# Crystals that contain carbon with a chosen minimum direct gap

Search among 11 crystals that contain carbon for a minimum direct gap of 1.319 eV, within 0.040 eV. Each minimum direct gap is calculated separately, with TPSS in VASP. The geometries come from an earlier relaxation with r2SCAN.

Candidates and their known mean atomic mass:

| candidate | structure | mean atomic mass (u) |
|---|---|---|
| TiSi2C3 | P3m1 | 23.34 |
| TiSi3C4 | P3m1 | 22.52 |
| SnC | P6_3mc | 65.36 |
| Ti2Si3C5 | R3m | 24.00 |
| Si4SnC5 | Cm | 29.11 |
| SiC | R-3m | 20.05 |
| ZrSiC2 | P3m1 | 35.83 |
| Si4PbC5 | Cm | 37.96 |
| Si7GeC8 | Cm | 22.83 |
| Si7PbC8 | Pm | 31.24 |
| GeC | R-3m | 42.32 |

In crystals that contain carbon, the minimum direct gap is mostly smaller where the mean atomic mass is higher. Earlier results show this, and we use it to choose.

The first candidate is Ti2Si3C5. Its minimum direct gap comes out at 1.053 eV. The last result is too low. So a crystal with a lower mean atomic mass is next: SiC, with 20.05 u. It gives 1.808 eV. The last two results define a straight line. It meets the target near a mean atomic mass of 22.61 u. Closest left: TiSi3C4, at 22.52 u, giving 1.346 eV. The tolerance is met, so this is the crystal we wanted.